**Setting the minimum direct gap of SiC (wurtzite) by adjustment of strain along [0001] under uniaxial stress**

The objective is a minimum direct gap of 3.78 eV for SiC (wurtzite), to within 0.01 eV, by adjusting the strain along [0001] under uniaxial stress. Each run is an LDA calculation in Elk 10.4.9. The calculations were performed on structures that had been relaxed beforehand with r2SCAN. Calculations are available only at the following settings: -1.5, -1, -0.5 and 0 %.

At −0.5 %, the initial run gives 3.85 eV. The result lies above the target. To establish the direction, a second run is carried out at −1.5 %, which yields 3.78 eV. The result is close enough to the target, and the search stops after two runs.